The aim is to find the biaxial strain in the (0001) plane that brings the strain normal to the plane of Mg2TiGeO6 (R3) to 0.564 %, within 0.100 %. Each run is a PBE calculation in VASP 6.6.1. For reference, the available settings are -1.6, -0.8, +0.8 and +1.6 %, and no others.

Starting at +1.6 %, the calculation gives -0.957 %.

The current value is too low. From physics, a crystal that is stretched in a plane usually gets thinner across it, so the search steps to +0.8 %. This gives -0.486 %.

From the last two runs, a linear estimate gives roughly -0.98 %. The next run is at -0.8 %, the nearest available setting, with a result of 0.501 %.

The value is now close enough to 0.564 %, and the search ends after three runs.